# Setting the mean nearest-neighbour distance of YInF6 (P4/mmm) by variation of biaxial strain in the (110) plane

The aim was to find the biaxial strain in the (110) plane at which the mean nearest-neighbour distance of YInF6 (P4/mmm) reached 2.0855 Å, within 0.0010 Å. This was determined by calculations with PET-MAD-S 1.6 in UPET 0.3.1. Runs were possible only at the following settings: -1.5, -0.75, 0, +0.75 and +1.5 %.

Starting at -0.75 %, the calculation gave a value of 2.0914 Å.

The current value was too high, and because stretching a crystal usually moves its atoms apart, the search turned to the side this implied. At -1.5 % the result was 2.0860 Å.

As this was within the tolerance, the search stopped at that point.